# Lattice parameter a of Au4SnSb (R3) as a function of pressure

We want the pressure at which Au4SnSb (R3) has a lattice parameter a of 5.54 Å, with a tolerance of 0.01 Å. Each run is a PBE calculation in VASP. The available settings are 0, 2, 4, 6 and 8 GPa. Values between them cannot be run.

The first setting tried is 0 GPa, which gives 5.60 Å. At this point the result is too high. It is known that pressure usually shortens the lattice parameters. Applying this, the next setting is 4 GPa, and the run gives 5.54 Å. No further runs are needed, because this value is within the tolerance. In total, the search took two runs.